### How to pick, from crystals that contain phosphorus, a crystal with a given shear modulus

This search asks which of 12 crystals that contain phosphorus reaches a shear modulus of 42 GPa, with a tolerance of 4 GPa. The calculations use PET-OMat-S in UPET and treat the candidates one by one.

The mean nearest-neighbour distance of each candidate is already known from earlier calculations, and the table below lists it.

| candidate | structure | mean nearest-neighbour distance (Å) |
|---|---|---|
| K8ZnHgAs2P2 | Pm | 2.93 |
| TaNb5As3P3 | Cm | 2.57 |
| TaNb3PN3 | Pm | 2.29 |
| AlGa3Sb3P | R3m | 2.54 |
| Hf2PN | R-3m | 2.38 |
| Al2Ga4Sb3P3 | Pm | 2.46 |
| Al5GaAs5P | Pm | 2.45 |
| In4SbAsP2 | Amm2 | 2.64 |
| CaGaCuP2 | I-4m2 | 2.59 |
| Al8SbAs2P5 | R3m | 2.41 |
| GaIn5P6 | Pm | 2.51 |
| K4MgAsP | R3m | 2.97 |

We can let earlier results guide the search. Among crystals that contain phosphorus, those with a larger mean nearest-neighbour distance have mostly shown a lower shear modulus.

The first candidate is Al2Ga4Sb3P3, and the calculation gives a shear modulus of 34 GPa.

That falls short of the target, so we move to a smaller mean nearest-neighbour distance and calculate Al8SbAs2P5 (2.41 Å). The result is 40 GPa.

That is close enough to 42 GPa, which makes this crystal the one we wanted. We needed two runs to find it.